### Finding the biaxial strain in the (001) plane that gives Sr2Sb2S3O2 (C2/m) the wanted mean nearest-neighbour distance

Our question is this: which biaxial strain in the (001) plane brings the mean nearest-neighbour distance of Sr2Sb2S3O2 (C2/m) to 2.354 Å, to within 0.002 Å? To find out, we run calculations with PBEsol+D3 in SIESTA. The available settings are -2.4, -1.2, 0, +1.2 and +2.4 %, and runs can only be done at these values.

The calculation at 0 % comes first and gives 2.337 Å.

Our result is too low, so we need to move the setting. We know that stretching a crystal usually moves its atoms apart. That points us to +2.4 %, which gives 2.354 Å.

That is close enough to the target of 2.354 Å, so the search stops here after two runs.